I looked for the biaxial strain in the (0001) plane that brings the mean nearest-neighbour distance of ScAlN2 (R-3m) to 2.113 Å, within 0.002 Å, using PET-OMAD-S+D3(BJ) in UPET. Keep in mind that runs are only possible at -1.6, -0.8, 0, +0.8 and +1.6 %, so the answer has to be one of those settings.

Starting at +0.8 %, the result is 2.103 Å.

The value so far is too low. Since stretching a crystal usually moves its atoms apart, the next setting to try is +1.6 %, which gave 2.112 Å. This one is inside the tolerance, which ends the search.